For Al2O3 (R-3c), the minimum direct gap depends on pressure. Which value gives 6.61 eV, within 0.03 eV? LDA calculations in CP2K decide. Only a limited set of settings is available. It consists of 0, 5, 10 and 15 GPa.

Run one is at 0 GPa. It yields 6.39 eV. The first run used the setting at one end of the range. Its result was too low. Only settings on one side remain, so 10 GPa comes next. It gives 6.85 eV.

The linear estimate from the last two runs is 4.8 GPa. Nearest to that is 5 GPa, which gives 6.63 eV. It meets the tolerance. In total the search took three runs.